# Screening crystals of space group I4/mmm that contain chlorine for one particular effective electron mass

Which of 16 crystals of space group I4/mmm that contain chlorine has an effective electron mass of 0.549 mₑ, within 0.030 mₑ? The effective electron mass is calculated with r2SCAN in VASP, one candidate at a time. Earlier calculations already give the band gap of each candidate. The table below lists them.

\begin{tabular}{lr}
\hline
candidate & band gap (eV) \\
\hline
Li6VBr4Cl4 & 2.44 \\
Ca4CCl4 & 1.10 \\
Cs2SnBr2Cl4 & 2.53 \\
Bi2Cl5F & 1.66 \\
Cs2CdSnBr2Cl4 & 1.86 \\
Cs2BaSnBr2Cl4 & 3.61 \\
Cs2InAgCl2F4 & 2.64 \\
Cs2Sr2BrCl5 & 5.41 \\
Ca2ZnCl2O2 & 2.48 \\
Cs2Cd2Br5Cl & 1.51 \\
Al2ClF5 & 5.61 \\
Au5Cl4F & 1.21 \\
Cd4CCl4 & 0.90 \\
Cs2SnPbBr2Cl4 & 1.35 \\
Cs2InAgCl4F2 & 1.97 \\
Cs2Sn2BrCl5 & 0.83 \\
\hline
\end{tabular}

In earlier results for crystals of space group I4/mmm that contain chlorine, those with a larger band gap mostly had a larger effective electron mass. This rule shapes which candidate comes next.

We start with Cs2InAgCl4F2. The calculation gives 0.368 mₑ.

That is too low, so the next candidate should have a larger band gap. The choice is Cs2InAgCl2F4, whose band gap is 2.64 eV. It gives 0.451 mₑ.

A linear estimate from the last two results points to a band gap near 3.43 eV. The closest remaining candidate is Cs2BaSnBr2Cl4, with 3.61 eV. Its result is 0.558 mₑ.

That result is close enough to the target of 0.549 mₑ. The search ends with this crystal.